The biaxial strain in the (0001) plane at which FeRuBi2O6 (R3) has a volume per atom of 12.60 Å³ (tolerance 0.01 Å³) is determined from a series of SevenNet-l3i5 calculations with SevenNet 0.13.0. Calculations are available only at -4.5, -3, -1.5 and 0 %.

The first run, at -4.5 %, gives 12.49 Å³. It is known that stretching a crystal usually gives it more volume. As the value so far is too low, the search continued with -3 %. The result was 12.60 Å³. The deviation from the target 12.60 Å³ is within the tolerance, so the search stops here.